### Tuning the c-axis product of resistivity and mean free path of Sn (I4_1/amd) by pressure

This search looks for the pressure at which the c-axis product of resistivity and mean free path of Sn (I4_1/amd) hits 8.91 ×10⁻¹⁶ Ω m² to within 0.02 ×10⁻¹⁶ Ω m², using PBE as implemented in SIESTA. Keep in mind that the geometries were taken from a PBEsol relaxation done beforehand. Calculations can be done at 0, 1, 2 and 3 GPa, and at no other setting.

A first calculation at 0 GPa yields 9.25 ×10⁻¹⁶ Ω m². Because the first run already used an extreme setting and its value was too high, the search can only move in one direction. We tried 1 GPa next, which gives 9.07 ×10⁻¹⁶ Ω m². From the last two runs, a straight line predicts the target at roughly 1.9 GPa. The nearest setting on offer is 2 GPa. It yields 8.91 ×10⁻¹⁶ Ω m². That meets the target of 8.91 ×10⁻¹⁶ Ω m² within the tolerance, so no further runs are needed.